Calculations with r2SCAN in VASP are used to find the biaxial strain in the (001) plane at which Ta2NbW3 (Cmmm) has an in-plane stress of -3.09 GPa, to within 0.60 GPa. At settings other than -2, -1, +1 and +2 %, no runs could be done.

At -2 %, the first calculation gives -6.28 GPa. Up to this point the value was too low. It is known that more stretching needs more tensile stress, so the search moved to +1 % and obtained 3.20 GPa. A linear estimate based on the last two runs points to about -1.0 %. We therefore run at -1 %, the closest available setting, and obtain -2.82 GPa. The result lies close enough to -3.09 GPa to count as a match, and the search stopped here.